The share of Ta replaced by V is sought at which TaC (rock salt) has a volume per atom of 10.978 Å³, to within 0.100 Å³. The volume per atom is calculated with PBEsol using the unnamed code. Calculations are available only at the following settings: 0, 25, 50, 75 and 100 %.

At 100 %, the first run yields 8.721 Å³.
The first run used the extreme setting at one end of the available range, and its value was already too low. Only settings on one side of it could therefore raise the value, and the next run used 75 %, which gave 9.407 Å³.
A linear estimate based on the last two runs points to about 18 %, and the nearest available setting, 25 %, yields 10.509 Å³.
The linear estimate from the last two runs is about 4 %. The run is made at 0 %, the nearest available setting, and gives 10.946 Å³.
This meets the target within the tolerance. In total, four runs were needed.